How the mean nearest-neighbour distance of Ti2SiGe (C2/m) responds to shear strain between [001] and [010]

We seek the shear strain between [001] and [010] for which the mean nearest-neighbour distance of Ti2SiGe (C2/m) equals 2.5843 Å within 0.0020 Å. The calculations are done with PBEsol using the unnamed code. The set of possible settings was limited to 0, +1.8, +3.6 and +5.4 %.

Run one is at 0 %, with a result of 2.6141 Å. Since the first setting lies at one end of the range, a result that is too high leaves only one side open. The search moves to +1.8 %. This run gives 2.5991 Å.

By a linear estimate, the target lies at roughly +3.6 %. The run is made at +3.6 %, the nearest available setting. It returns 2.5841 Å. This value meets the target of 2.5843 Å within the tolerance. The search is complete.